## Films that contain selenium: search for a crystal with the required ionisation energy

Calculations with r2SCAN in VASP were run one candidate at a time to find which of 13 films that contain selenium gives an ionisation energy of 5.22 eV within 0.08 eV. The structures were not relaxed in these runs. They had been relaxed earlier with PBEsol. Previously calculated band gaps of the candidates are listed below.

```
candidate          crystal structure                     film  band gap (eV)
Sc2GeTe3Se(010)                 Imm2                    8.7 Å           0.42
Ag8SeO3(111)                       –  11 Å, Se at the surface           0.88
InTlSe2(101)                  I4/mcm                   10.4 Å           1.56
Pb5Se2S3(11-20)                 R-3m                    4.2 Å           1.97
AlAgSeS(010)                      Cc                    4.1 Å           2.95
BaSeO3(010)                   P2_1/m                    8.5 Å           3.96
Bi2SeO2(101)                  I4/mmm                    3.7 Å           1.99
Bi2Se2O(100)                  P4/nmm                    8.1 Å           1.01
GaAgSe2(110)                   I-42d                    4.2 Å           2.60
Mg5SeS4(11-20)                   R3m                    8.1 Å           3.68
Si3SeO5(110)                       –  11 Å, Se at the surface           3.01
Mg2Zn2SeS3(11-20)               P3m1                    9.8 Å           3.13
Sn5Te4Se(11-20)                 R-3m                    8.8 Å           0.60
```

The choice was guided by earlier results for films that contain selenium, among which a larger band gap mostly went with a higher ionisation energy.

1. A first calculation for Si3SeO5(110) returned 6.78 eV.
2. With the result too high, the search moved to a smaller band gap: Sn5Te4Se(11-20) (0.60 eV), which gave 4.55 eV.
3. The last two results, joined by a straight line, indicated a band gap of roughly 1.32 eV. The next candidate was InTlSe2(101) (1.56 eV), giving 4.99 eV.
4. Drawing a straight line through the last two points gave a band gap of about 2.06 eV. Bi2SeO2(101), with 1.99 eV, was nearest among those left and yielded 5.26 eV.

The result met the target of 5.22 eV within the tolerance, so this was the crystal being sought.